Problem: for Sc3AlInN5 (R3m), which biaxial strain in the (0001) plane brings the density to 5.043 g/cm³ within 0.010 g/cm³? Each trial is an r2SCAN calculation in VASP 6.6.1. Only the settings 0, +1, +2 and +3 % can be used for runs.

A first run at 0 % yields 5.198 g/cm³. The value is too high. We know that stretching a crystal usually lowers its density, so +2 % is the setting to try, and it yields 5.038 g/cm³. The result meets the target 5.043 g/cm³ within the tolerance, so no further run is needed. To hit 5.043 g/cm³ exactly, interpolation between the runs suggests about +1.94 %.